This entry documents a search for the strain along [0001] under uniaxial stress at which GaInAsP (R3m) attains a volume per atom of 24.425 Å³ (tolerance 0.010 Å³), using GFN1-xTB in tblite. Results exist for the settings -0.75, 0, +0.75 and +1.5 % only. Intermediate settings were not computed.

At +1.5 %, the initial calculation yields 24.583 Å³. As stretching a crystal usually gives it more volume, and the value obtained so far was too high, the search continued with +0.75 %. The result was 24.502 Å³.

A linear estimate from the last two results places the target near +0.04 %. The closest setting, 0 %, gives 24.425 Å³. The result is close enough to 24.425 Å³, so no further runs are needed. The search took three runs.